### Tuning the volume per atom of AlBPN (P-6m2) by share of Al replaced by Ga

At which share of Al replaced by Ga does AlBPN (P-6m2) have a volume per atom of 14.46 Å³, within 0.03 Å³? We answer this question with LDA calculations in CP2K 2026.2. Our runs are limited to the settings 0, 33.3, 66.7 and 100 %.

The search starts at 100 %, where the result is 14.64 Å³. I start at one end of the range, and the result is too high. This leaves settings on one side only. With 33.3 %, the value becomes 14.26 Å³. From a linear estimate based on the last two runs, we expect the target near 68 %. We run at 66.7 %, the closest available setting, and obtain 14.45 Å³. This meets the target of 14.46 Å³ within the tolerance, and the search finishes after three runs.